Which of 11 crystals that contain sulfur has a minimum direct gap of 2.4 eV, within 0.1 eV? I calculate the minimum direct gap one candidate at a time with optB88-vdW in CP2K 2026.2. Before these calculations, all structures were relaxed with PBEsol.

Each candidate's mean atomic mass is known in advance. The table gives it.

<table>
<tr><th>candidate</th><th>mean atomic mass (u)</th></tr>
<tr><td>Li6HS2Cl (C2)</td><td>14.22</td></tr>
<tr><td>ZnS (R3m)</td><td>48.72</td></tr>
<tr><td>GaInS3 (R3c)</td><td>56.14</td></tr>
<tr><td>ZrS2 (P2_1/c)</td><td>51.78</td></tr>
<tr><td>In2S3 (R-3c)</td><td>65.16</td></tr>
<tr><td>MgZnS2 (R3m)</td><td>38.45</td></tr>
<tr><td>ZrSnS4 (Imma)</td><td>56.36</td></tr>
<tr><td>Zn5TeSe2S2 (Imm2)</td><td>67.66</td></tr>
<tr><td>BaHfS3 (P4mm)</td><td>82.40</td></tr>
<tr><td>BaHfS3 (I4/mcm)</td><td>82.40</td></tr>
<tr><td>Li4TiS4 (I-42m)</td><td>22.65</td></tr>
</table>

Among crystals that contain sulfur, a higher mean atomic mass has mostly gone with a smaller minimum direct gap in earlier results. This guides which candidate I try next.

The search begins with BaHfS3 (P4mm), with a minimum direct gap of 1.2 eV.

That is too low, so I turn to a crystal with a lower mean atomic mass: ZrSnS4, at 56.36 u. It gives 0.4 eV.

The run for ZrSnS4 goes against the tendency. Other factors besides the mean atomic mass matter. Since the value falls short, I move to a lower mean atomic mass and choose Li6HS2Cl (14.22 u). The result is 4.1 eV.

Fitting a straight line to the last two results gives a mean atomic mass of about 33.58 u. The nearest candidate left is MgZnS2, at 38.45 u, which gives 2.4 eV.

That puts it within the tolerance of the target, so this is the crystal sought, found after four runs.